# Finding a target longitudinal speed of sound within crystals that contain gallium

Which of 13 crystals that contain gallium has a longitudinal speed of sound of 7.51 km/s, within 0.10 km/s? Candidates are calculated one by one with PET-OMat-S in UPET.

Below, the volume per atom of each candidate, taken from earlier calculations.

| candidate | structure | volume per atom (Å³) |
|---|---|---|
| Al2Ga3InN6 | R3 | 11.99 |
| Ga8Sb7P | P3m1 | 28.77 |
| Ga2In2Sb3As | Cm | 31.44 |
| Al5GaAs3P3 | Pmm2 | 22.17 |
| Ga2InSbP2 | Imm2 | 25.37 |
| Ga6AsP5 | C222 | 21.32 |
| AlGa6P4N3 | R3m | 16.74 |
| AlGaBiP | P3m1 | 26.57 |
| GaFe | CsCl type | 12.11 |
| ScAl2GaN4 | Pm | 11.84 |
| Al2Ga3InN6 | P31m | 11.96 |
| AlGa2AsN2 | P3m1 | 14.95 |
| Li2GaNi3 | R-3m | 13.09 |

The choice rests on earlier results for crystals that contain gallium. There, the longitudinal speed of sound is mostly lower where the volume per atom is larger.

1. Ga8Sb7P comes first, with a longitudinal speed of sound of 4.03 km/s.
2. To bring the value up, the next candidate has a smaller volume per atom: Al2Ga3InN6 (R3) (11.99 Å³). It returns 7.51 km/s.

This is the crystal that was looked for.